## Progress on a search of crystals that contain zinc by minimum direct gap

This search covers 14 crystals that contain zinc. The aim is a minimum direct gap of 3.7 eV, with a tolerance of 0.1 eV, and the minimum direct gap is computed with HSE06 in the unnamed code for one candidate at a time. The crystal structures were relaxed beforehand with PBE, a different method from the one used for these values. Below is the mean atomic mass of each candidate, which is available before any of the new calculations.

```
candidate,mean atomic mass (u)
MgZn2O3 (Imm2),34
Zn5Te2S3 (R3m),68
ZnSiO3 (Pmn2_1),28
MgZnO2 (P-6m2),30
Zn3P2 (P4_2/nmc),52
ZnS (R3m),49
Cu2ZnSnS4 (I-42m),55
Mg3ZnO4 (P2/m),25
Zn6GeO7 (C2/m),41
ZnGeN2 (R3m),42
ZrZnCu2S4 (I-4),51
Sc2Zn2CdO6 (R3m),39
ZnHg2Pb3Te6 (P3m1),154
Zn3Se2S (Cmcm),64
```

Among crystals that contain zinc, a higher mean atomic mass has mostly gone together with a smaller minimum direct gap in earlier results. That trend helps decide which candidate to try next.

We started with Cu2ZnSnS4, which gives 1.0 eV. Since the value is too low, we picked Mg3ZnO4, which has a lower mean atomic mass of 25 u. The result is 4.5 eV. The result is above the target, which points to a crystal with a higher mean atomic mass. Next is ZnGeN2 (42 u), giving 0.3 eV. From a linear estimate through the last two points, the target corresponds to a mean atomic mass near 28 u. The closest candidate left is ZnSiO3, at 28 u, which yields 4.4 eV. A straight line through the last two results puts the target at a mean atomic mass of about 30 u. Of the remaining candidates, MgZnO2 (30 u) comes nearest, and it gives 3.7 eV. This crystal is the one we were looking for, so the search stops here.